Aim of this series: pick out, from 11 crystals of space group P4/mmm that contain gold, a crystal with a shear modulus of 49 GPa within 1 GPa, calculating one candidate at a time with EAM in LAMMPS 22 Jul 2025. For each candidate the volume per atom had been calculated before. The table gives these values.

| candidate | volume per atom (Å³) |
|---|---|
| FeAuPt2 | 14.373 |
| Fe6AuPt | 12.429 |
| Au6PdPt | 16.413 |
| AuPd | 15.829 |
| CoAu | 14.027 |
| Cu2AgAu | 14.586 |
| NiAu2Pd | 14.943 |
| MgAuPd6 | 15.677 |
| Ag3Au | 16.920 |
| Ag6AuPd | 16.582 |
| FeNiAu2 | 14.121 |

Earlier results for crystals of space group P4/mmm that contain gold showed that those with a larger volume per atom mostly had a lower shear modulus. This guided the choice of candidates.

The first crystal calculated was MgAuPd6, with a result of 35 GPa. To bring the value up toward the target, a smaller volume per atom was tried: CoAu, at 14.027 Å³, which gave 49 GPa. Its result lay within the tolerance, so this was the crystal looked for. The search ended after two runs.